# Screening crystals of space group Pm-3m that contain chlorine by transverse speed of sound

I searched 9 crystals of space group Pm-3m that contain chlorine for a transverse speed of sound of 1.46 km/s, with a tolerance of 0.05 km/s, calculating one candidate at a time with PET-OMAD-S in UPET. For each candidate I already had the mean atomic mass, shown in this table.

| candidate | mean atomic mass (u) |
|---|---|
| Li4I3Cl | 55 |
| Li4HCl3 | 17 |
| K4HCl3 | 33 |
| K4ICl3 | 49 |
| Na4H3Cl | 16 |
| K4I3Cl | 72 |
| BaSr3Cl8 | 57 |
| Na4HCl3 | 25 |
| K3AgCl4 | 46 |

In earlier results for crystals of space group Pm-3m that contain chlorine, the ones with a higher mean atomic mass mostly had a lower transverse speed of sound, which is what I used here. The first run, on K4ICl3, gives 1.89 km/s. This is too high, so a crystal with a higher mean atomic mass is next: Li4I3Cl, with 55 u. It gives 2.01 km/s. That result for Li4I3Cl goes against the trend, so the mean atomic mass alone doesn't decide it. I continued from this point. Since the value is too high, the next choice is K4I3Cl, whose mean atomic mass is higher at 72 u. The result is 1.48 km/s. This crystal is the one I was searching for.